## Search over share of Zr replaced by Hf for a target density in ZrWN2 (P-6)

This section describes a search for the share of Zr replaced by Hf that brings the density of ZrWN2 (P-6) to 11.008 g/cm³, within a tolerance of 0.200 g/cm³. All runs used PBEsol in VASP. The setting can take only the values 0, 33.3, 66.7 and 100 %, and no other values were available for the calculations.

Starting at 66.7 %, we obtain 13.240 g/cm³. Because the value is too high and one run gives no direction, we made a second run at 0 %. This yields 10.991 g/cm³. This value is close enough to the target of 11.008 g/cm³, and no further runs are needed.